# Finding the strain along [1-100] under uniaxial stress that gives MoN2 (P6_3/mmc) a chosen band gap

Target: a band gap of 0.99 eV ± 0.01 eV for MoN2 (P6_3/mmc). Setting varied: strain along [1-100] under uniaxial stress. Method: PBEsol, run in VASP 6.6.1. Runs are possible only at the following settings: 0, +0.8, +1.6 and +2.4 %.

At 0 % the first run gives 1.08 eV.

The value from the first run, taken at an end of the range, is too high. This leaves the settings on one side only, and +1.6 % comes next, giving 0.99 eV.

At +1.6 % the value is 0.99 eV, which meets the target of 0.99 eV. The search took two runs.